This entry searches 11 crystals that contain antimony for one with a band gap of 0.233 eV, within 0.040 eV. Candidates are calculated one by one with TASK in VASP. Relaxation of the structures was done earlier, with r2SCAN. Candidates and their known mean atomic mass:

```
candidate   structure  mean atomic mass (u)
GaB2Sb3          P3m1                    76
GaIn5Sb6         P3m1                   115
GaSb        rock salt                    96
CuSbS2           Pnma                    62
YSb         rock salt                   105
B5SbAs4           R3m                    48
In4Bi3Sb        P-43m                   151
Al2GaSbAs2       P3m1                    66
GaIn2Sb3        I-4m2                   111
Ga2InSb2P        P3m1                    88
AlGaSbAs         P3m1                    73
```

For crystals that contain antimony, earlier results indicate that the band gap is mostly smaller where the mean atomic mass is higher. The search uses this to decide which candidate to try. Run 1 is In4Bi3Sb. Its band gap comes out as 0.000 eV. This is too low. The next candidate is GaIn5Sb6, whose mean atomic mass is lower, at 115 u. It gives 0.000 eV. Too low, so the search moves to a lower mean atomic mass. GaSb has 96 u and gives 0.000 eV. Below the target. A lower mean atomic mass is needed, so GaB2Sb3 comes next, with 76 u. Its result is 0.197 eV. This is the one that was looked for, with the target of 0.233 eV met.